The strain along [001] under uniaxial stress required for ReWMo2O12 (I4mm) to have a volume per atom of 13.91 Å³, within a tolerance of 0.02 Å³, is found through a series of PBEsol calculations in VASP. Runs can be carried out at -1.2, 0, +1.2 and +2.4 %, and at no other setting.

The opening run is made at +1.2 % and gives 13.82 Å³.

It is known that stretching a crystal usually gives it more volume. As the result so far is too low, the search moves to +2.4 %, where the value is 13.91 Å³. With the result inside the tolerance, the search is complete after two runs.